Target: a density of states near the Fermi level of 0.164 states/eV per atom (tolerance 0.007 states/eV per atom) for LuBi (rock salt), to be reached by adjusting the share of Lu replaced by Hf. Method PBE, code FLEUR MaX-R8.1. Before these calculations, all structures were relaxed with PBEsol. Runs are possible at 0, 6.25, 12.5 and 25 % only.

At 25 %, the result is 0.316 states/eV per atom. Too high at the extreme setting, so the next run moves inward. At 12.5 % the result is 0.247 states/eV per atom.

The direction was right, but the step was too short. Continuing to 0 % gives 0.166 states/eV per atom. This matches the target within tolerance. Three runs in total.